The task is to pick, from 11 crystals that contain sodium, a crystal whose static permittivity is 15.20, within 0.30. The static permittivity is computed with PBEsol in VASP 6.6.1, one candidate after another.

For each candidate we already have the band gap from earlier calculations:

```
candidate    structure  band gap (eV)
NaLiO             Pnma            3.6
NaLiNb2O6         C2/c            3.8
Na2ScH4ClO4     P4/nmm            4.5
Na3YIn2S6         C2/m            2.0
NaTa3O8           Pmmn            3.1
NaSnN           P6_3mc            1.1
Na2CuPS4           I-4            2.1
NaAlO2        P4_12_12            3.6
NaSbO3             R-3            2.8
KNaF2             R-3m            6.1
NaPF6              R-3            7.4
```

To choose the next candidate, it helps that for crystals that contain sodium a larger band gap has mostly gone with a lower static permittivity in earlier results.

1. The first candidate is NaTa3O8, with a static permittivity of 12.85.
2. Too low, so the next choice is Na3YIn2S6, whose band gap is smaller at 2.0 eV. The result is 15.00.

With this result the crystal counts as a match for 15.20, and no further candidates need to be checked.